Finding a target maximum zone-centre phonon frequency without LO shift within crystals of space group P-3m1

The search covers 15 crystals of space group P-3m1. Goal: a maximum zone-centre phonon frequency without LO shift of 365.46 cm⁻¹, within 20.00 cm⁻¹. Each candidate is run separately with MACE-MPA-0 in MACE.

Known from earlier calculations, the mean nearest-neighbour distance values of the candidates are as follows.

| candidate | mean nearest-neighbour distance (Å) |
|---|---|
| Rb2MnAuCl6 | 2.755 |
| GeSn2S3 | 2.838 |
| CoAgSn2 | 2.637 |
| Ba2Sr7 | 4.160 |
| CsRbCl2 | 3.395 |
| Fe5CoTe6 | 2.593 |
| La2O3 | 2.441 |
| TaNbC | 2.196 |
| Nb8Al2C3N3 | 2.278 |
| Ba2TiNbS6 | 2.657 |
| W2MoO9 | 1.927 |
| NaLiSn4O6 | 2.253 |
| La2YScO6 | 2.314 |
| YbLaAl2O6 | 1.959 |
| TaVC2 | 2.178 |

For crystals of space group P-3m1, a larger mean nearest-neighbour distance has mostly come with a lower maximum zone-centre phonon frequency without LO shift in earlier results, and the choice uses this. First up: W2MoO9. Result: 998.41 cm⁻¹. The last result is above the target, so the search moves to a larger mean nearest-neighbour distance. GeSn2S3, with 2.838 Å, gives 236.55 cm⁻¹. Linear estimate from the last two results: a mean nearest-neighbour distance near 2.684 Å. Of the remaining candidates, Ba2TiNbS6, at 2.657 Å, comes nearest. Result: 356.30 cm⁻¹. With this result, the crystal sought is identified.